Si2GeC (P3m1): locating a target mean nearest-neighbour distance as a function of biaxial strain in the (0001) plane

For Si2GeC (P3m1), the biaxial strain in the (0001) plane yielding a mean nearest-neighbour distance of 2.0548 Å to within 0.0010 Å is sought. PET-OMAD-S calculations with UPET are used for this purpose. Runs could be performed at 0, +1, +2 and +3 % only.

At 0 %, a value of 2.0410 Å is obtained. The current value was too low. Given that stretching a crystal usually moves its atoms apart, a run at +2 % was carried out, and 2.0547 Å was found. The result falls within the tolerance, and the search was terminated at this point.